Goal: among 14 crystals that contain selenium, one with a Debye temperature of 246.90 K, within 5.00 K. I run PET-MAD-S 1.6 in UPET on the candidates one after the other.

I collected the volume per atom of the candidates from earlier calculations:

| candidate | structure | volume per atom (Å³) |
|---|---|---|
| Pb4Se3S | Pmmm | 28.88 |
| Cd5HgTe4Se2 | P3m1 | 33.15 |
| Zn4In2CuAgSe8 | Amm2 | 24.43 |
| K6NbAsSe8 | R3 | 32.14 |
| ZrWSe4 | Pc | 22.25 |
| MgZn2SeS2 | I-4m2 | 21.62 |
| GaCuSe2 | I-42d | 21.88 |
| Zn3Te2Se | P3m1 | 26.57 |
| Zn3CdTe2Se2 | P3m1 | 27.12 |
| Cd4TeSe2S | Cm | 29.39 |
| ZrCdAu6Se6 | R3 | 25.37 |
| InCuSeS | P-4 | 22.82 |
| PtSnSe4 | Imma | 25.77 |
| Hg6TeSe3S2 | Pm | 29.41 |

I go by a trend among crystals that contain selenium: a larger volume per atom usually comes with a lower Debye temperature.

For Hg6TeSe3S2, the first candidate, the result is 139.00 K. The result is below the target, so I picked ZrWSe4, with a smaller volume per atom of 22.25 Å³. Result: 248.02 K. That matches 246.90 K within tolerance, so I have my crystal.